Among 9 films with (0001) faces, we look for one with an ionisation energy of 6.0 eV within 0.2 eV. The ionisation energy is calculated for one candidate at a time with PBEsol in GPAW 26.7.0.

Previous calculations give the mean nearest-neighbour distance of all candidates. They are shown in the following table.

```
candidate        crystal structure                     film  mean nearest-neighbour distance (Å)
CO2(0001)                   P3_121                    4.6 Å                               1.2902
Al3Ga10C2(0001)                  –  12 Å, Al at the surface                               2.1506
CaMg2Bi2(0001)               P-3m1                   22.8 Å                               2.9587
YOF(0001)                     R-3m                    6.3 Å                               2.2672
Na3Sb(0001)               P6_3/mmc                    9.5 Å                               3.0815
Bi(0001)                      R-3m                    3.9 Å                               3.0738
TiZnO3(0001)                   R-3                   18.4 Å                               1.8974
GeO2(0001)                  P3_221                   11.4 Å                               1.7601
In2O3(0001)                 P3_121                    7.4 Å                               2.0642
```

Earlier results for films with (0001) faces show that those with a larger mean nearest-neighbour distance mostly have a lower ionisation energy. This guides the choice among the candidates.

Candidate 1 is GeO2(0001). Its ionisation energy is 8.3 eV.

The result is above the target. A larger mean nearest-neighbour distance is chosen next: YOF(0001), with 2.2672 Å, which gives 6.4 eV.

Too high a result calls for a larger mean nearest-neighbour distance. The candidate CaMg2Bi2(0001), at 2.9587 Å, gives 3.8 eV.

The search ended without a match after three runs. Based on the results so far and the search rule, the sought crystal should have a mean nearest-neighbour distance between 2.2672 Å and 2.9587 Å. None of the untried candidates falls in this range. The closest result was that of YOF(0001), with 6.4 eV.